## Target effective hole mass of Al8In2Sb5P5 (Cm): determination of the share of Sb replaced by As

At which share of Sb replaced by As does the effective hole mass of Al8In2Sb5P5 (Cm) reach 0.334 mₑ, within 0.007 mₑ? Calculations with PBE in VASP answer this. Runs can be performed at 20, 60, 80 and 100 % and at no other setting.

The first run, at 100 %, gives 0.424 mₑ. With the first run at an extreme setting giving too high a value, the search can continue on one side only. It continues with 60 %, which gives 0.337 mₑ. The target 0.334 mₑ is met within the tolerance, which ends the search after two runs.